Which of 13 crystals that contain aluminium had a bulk modulus of 170.2 GPa, within 4.0 GPa? To find out, we calculated the bulk modulus of one candidate at a time, using r2SCAN in VASP.

The formation energy of each candidate was already known from earlier calculations. We listed these values in the table below.

```
candidate      structure  formation energy (eV/atom)
Al3GaSb4            Amm2                       -0.25
LaAl2        cubic Laves                       -0.55
AlCdAgHgTe4          I-4                       -0.41
Al2InP3             Imm2                       -0.62
AlGaBiAs      I2_12_12_1                       -0.24
Al4Sb3P             Pmm2                       -0.33
LaScAl4             Pmma                       -0.50
AlIn2AsP2          I-4m2                       -0.47
AlInBiP             Pmm2                       -0.18
AlIn3N4             P3m1                       -0.42
GaAlAs2            P-4m2                       -0.54
Al6SbAs5            P3m1                       -0.54
Hf3AlC2         P6_3/mmc                       -0.96
```

We used a trend seen in earlier results for crystals that contain aluminium: those with a higher formation energy mostly had a lower bulk modulus. This guided which candidate we picked.

1. We began with AlIn3N4 and obtained a bulk modulus of 152.9 GPa.
2. We were below the target. Following the rule of thumb, we tried LaScAl4, whose formation energy of -0.50 eV/atom is lower. The result was 79.3 GPa.
3. The result for LaScAl4 moved away from the target, against the rule of thumb. So the formation energy was not all that mattered. We continued the search. Since the value was too low, the next candidate needed a lower formation energy. We took Hf3AlC2 (-0.96 eV/atom), which gave 167.9 GPa.

Since this matched the target of 170.2 GPa closely enough, we had found the crystal we wanted.